Selecting among crystals with the rock-salt structure by density

Calculations with vdW-DF3-opt1 in Quantum ESPRESSO 7.5 are used to search 9 crystals with the rock-salt structure for one with a density of 14.10 g/cm³, within 0.20 g/cm³. Only one candidate is calculated at a time. Below, each candidate is listed together with its known mean atomic mass.

```
candidate  mean atomic mass (u)
AlAs                      50.95
YS                        60.48
HfN                       96.25
MgTe                      75.95
GaN                       41.87
LaS                       85.48
AlN                       20.49
HgSe                     139.78
MgSe                      51.64
```

The selection is guided by earlier results for crystals with the rock-salt structure, in which a higher mean atomic mass mostly accompanies a higher density.

A first calculation is made for AlAs, giving 4.61 g/cm³. A value below the target calls for a crystal with a higher mean atomic mass. The choice falls on HfN (96.25 u), which yields 13.99 g/cm³. This crystal is therefore the one sought, and the search is ended.